This search varies the share of P replaced by Sb for GaBP2 (P-4m2) until its lattice parameter c comes within 0.03 Å of 5.28 Å. Each run uses PBE in VASP 6.6.1. Runs are possible only at 0, 25, 50, 75 and 100 %.

A run at 0 % opens the search with 5.18 Å. The first run sits at an end of the available range, and its value is too low. This leaves settings on one side only. The next run uses 50 % and gives 5.47 Å.

The last two runs, joined by a straight line, point to about 17 %. The next run, at 25 %, the nearest available setting, gives 5.34 Å. No setting reaches 5.28 Å within the tolerance. 0 % and 25 % are neighbours, and their results bracket the target, but neither lies within the tolerance. The closest is 25 %, with 5.34 Å. A straight line between the two results reaches 5.28 Å at about 16 %.